Aim: find the biaxial strain in the (0001) plane at which Hf2Ti2C3N (R-3m) has a volume per atom of 11.14 Å³, within 0.03 Å³. Calculations with PET-OMat-S in UPET. Settings that can be run are limited to -1, 0, +1 and +2 %.

First run at 0 %: 11.24 Å³. The value is too high. Stretching a crystal usually gives it more volume, so the search moves to −1 %, which gives 11.08 Å³. −1 % and 0 % are adjacent settings. The target 11.14 Å³ lies between their results, but neither is within tolerance. Closest: −1 %, with 11.08 Å³. Linear interpolation between the two reaches the target at about −0.6 %.